Sn4TeS7 (P3m1): the biaxial strain in the (0001) plane that gives the wanted volume per atom

For Sn4TeS7 (P3m1), the biaxial strain in the (0001) plane giving a volume per atom of 23.970 Å³ (within 0.060 Å³) is determined by a series of MACE-MPA-0+D3(BJ) runs in MACE 0.3.16. Calculations are available for -1.5, 0, +1.5 and +3 % only.

At 0 %, the first run yields 23.567 Å³. So far the value is too low. +1.5 % is tried next, since stretching a crystal usually gives it more volume. It gives 23.982 Å³. With this, the tolerance is satisfied. In total, two runs were made.